Here the search runs over crystals, not settings: 10 crystals that contain magnesium, each calculated in turn with LAK in VASP 6.6.1, until one has an effective electron mass of 0.309 mₑ within 0.010 mₑ. The structures themselves were relaxed with PBEsol, not with the method used for the values. Here is the band gap of each candidate, as found in earlier calculations.

| candidate | structure | band gap (eV) |
|---|---|---|
| MgCd5SeS5 | P3m1 | 1.9 |
| Mg5SeS4 | R3m | 3.8 |
| MgHg2S3 | Pmn2_1 | 0.9 |
| Mg3HgTe3S | Pmm2 | 1.8 |
| Mg2HfTiO6 | P4/mmm | 1.9 |
| MgZn3Cd3Se7 | R3m | 1.8 |
| MgScGaO4 | R3m | 4.1 |
| Mg4Te2SeS | Pmm2 | 2.6 |
| MgZnO2 | I-42d | 2.8 |
| Mg2HfSnO6 | R3 | 4.4 |

Earlier results for crystals that contain magnesium show that those with a larger band gap mostly have a larger effective electron mass. We use this to guide the choice.

1. Starting with Mg3HgTe3S, we get an effective electron mass of 0.225 mₑ.
2. The result is below the target, so we move to a larger band gap. The crystal MgZnO2, at 2.8 eV, gives 0.311 mₑ.

That matches 0.309 mₑ closely enough, and we have found our crystal.